Target: maximum zone-centre phonon frequency without LO shift of 136.36 cm⁻¹ ± 20.00 cm⁻¹ among 15 crystals of space group P4/mmm. Candidates are calculated one by one with LDA in GPAW.

Candidates with their known mean atomic mass:

```
candidate  mean atomic mass (u)
MnNiAg2                   82.34
GaAlN2                    31.18
Al2CoCu                   44.11
RbNaPb2I6                128.43
Ti2AlRu                   55.95
Ta3Nb                    158.94
Hg2Pt                    198.75
Ti2RuMo                   73.19
ScTaSn2O6                 55.93
Ta3Mo                    159.70
Al2CuRu                   54.64
Al2CuIr                   77.43
LiBi                     107.96
Al2CuRh                   55.10
ZrHfGe2                  103.74
```

In earlier results for crystals of space group P4/mmm, mean atomic mass and maximum zone-centre phonon frequency without LO shift mostly move in opposite directions: a higher mean atomic mass goes with a lower maximum zone-centre phonon frequency without LO shift. The next candidate is chosen on that basis.

1. Starting with MnNiAg2: 222.11 cm⁻¹.
2. Too high. ZrHfGe2, whose mean atomic mass is 103.74 u, is higher in mean atomic mass and gives 258.89 cm⁻¹.
3. The result for ZrHfGe2 moved away from the target, against the rule of thumb. Mean atomic mass is not all that counts. The search continues. To bring the value down, RbNaPb2I6 is chosen for its higher mean atomic mass (128.43 u). Result: 129.63 cm⁻¹.

This crystal is the one that was looked for, and the search ends.